Screening indium-doped crystals for a target change in volume per atom

We are given 11 indium-doped crystals and wish to find one whose change in volume per atom lies within 0.20 % of 1.24 %. The change in volume per atom is computed for a single candidate at a time, with r2SCAN in VASP 6.6.1.

Earlier calculations have provided the distance to the site's neighbours for every candidate. These are collected in the following table.

| candidate | crystal structure | defect | mean distance to neighbours (Å) |
|---|---|---|---|
| Ba2TiSnO6 | Fm-3m | In-doped, cell of 40 atoms | 2.158 |
| Mg2Ge | antifluorite | In-doped, cell of 48 atoms | 2.809 |
| Cr2AlC | P6_3/mmc | In-doped, cell of 32 atoms | 2.781 |
| SnPb5Se6 | P2/m | In-doped, cell of 24 atoms | 2.983 |
| PtBi2 | P31m | In-doped, cell of 27 atoms | 2.761 |
| Ge2SiN4 | P2_1/m | In-doped, cell of 28 atoms | 2.038 |
| Sc3AlN4 | I4/mmm | In-doped, cell of 32 atoms | 2.317 |
| TaPbS2 | P6_3/mmc | In-doped, cell of 32 atoms | 2.926 |
| Pt4SiGe | Cmmm | In-doped, cell of 24 atoms | 2.651 |
| AlGaAsP | R3m | In-doped, cell of 28 atoms | 2.563 |
| TiGeO4 | Cmmm | In-doped, cell of 24 atoms | 2.114 |

We are guided by earlier results for indium-doped crystals: within this group, a larger distance to the site's neighbours mostly goes with a smaller change in volume per atom.

Starting with In-doped AlGaAsP, the calculation gives 1.61 %. Too high, so a larger distance to the site's neighbours is wanted. We take In-doped Pt4SiGe (2.651 Å), which yields 2.07 %. With In-doped Pt4SiGe the value has moved the wrong way, which shows that the distance to the site's neighbours is not the only factor. We carry on with the search. Since the value is too high, we choose In-doped Mg2Ge, with a larger distance to the site's neighbours of 2.809 Å, and obtain 1.33 %. That matches the target of 1.24 %, so this crystal is the one sought.